# Adjustment of shear strain ε_xz to reach a specified shortest interatomic distance for ZnGeP2 (chalcopyrite)

This search addresses the shear strain ε_xz at which ZnGeP2 (chalcopyrite) attains a shortest interatomic distance of 2.348 Å (tolerance 0.001 Å), using the unnamed code at the PBE level. Calculations were restricted to 0, +0.4, +0.8 and +1.6 %.

The first run, at +0.4 %, gives 2.357 Å. The result is too high. Since a single run does not indicate which direction to take, a further calculation at +0.8 % is made, yielding 2.354 Å. From a straight line through the two most recent results, the target is expected at about +1.60 %. At +1.6 %, the nearest available setting, 2.348 Å is obtained. The target of 2.348 Å is thus met within the tolerance, and no further runs were required.

The following table gives all runs described above, in the sequence in which they were carried out.

```
strain (%)  shortest distance (Å)
0.4                         2.357
0.8                         2.354
1.6                         2.348
```